Among 9 crystals with the rock-salt structure that contain sulfur, the search looks for one whose Fermi velocity comes to 3.548 ×10⁵ m/s, give or take 0.100 ×10⁵ m/s, calculating candidates one by one with LDA in CP2K 2026.2.

What earlier calculations tell us about the mean nearest-neighbour distance of the candidates is summarised in this table.

```
candidate  mean nearest-neighbour distance (Å)
YS                                        2.70
LaS                                       2.89
ScS                                       2.55
InS                                       2.77
HgS                                       2.71
VS                                        2.38
ZrS                                       2.56
MnS                                       2.45
CuS                                       2.39
```

In earlier calculations on crystals with the rock-salt structure that contain sulfur, a larger mean nearest-neighbour distance has mostly been accompanied by a higher Fermi velocity, which gives the search a sensible direction. The search starts with LaS, which gives 8.710 ×10⁵ m/s. Since the value is above the target, the search moves to a crystal with a smaller mean nearest-neighbour distance, namely CuS (2.39 Å), which gives 8.238 ×10⁵ m/s. The value lies above the target. A smaller mean nearest-neighbour distance is needed, and VS, with 2.38 Å, gives 3.542 ×10⁵ m/s. That is within the tolerance, so this crystal is the one the search was looking for, found after three runs.